At which biaxial strain in the (001) plane does the density of Hf2CN (C2) reach 12.927 g/cm³, within 0.020 g/cm³? I answer this question with PBE calculations in Quantum ESPRESSO. For this question, I am limited to 0, +0.75, +1.5 and +2.25 %.

At 0 % the calculation gives 13.068 g/cm³. My result is too high at this point. Since stretching a crystal usually lowers its density, the next setting should be +0.75 %. It gives 12.928 g/cm³. At +0.75 % the value is 12.928 g/cm³, which meets the target of 12.927 g/cm³. This took two runs.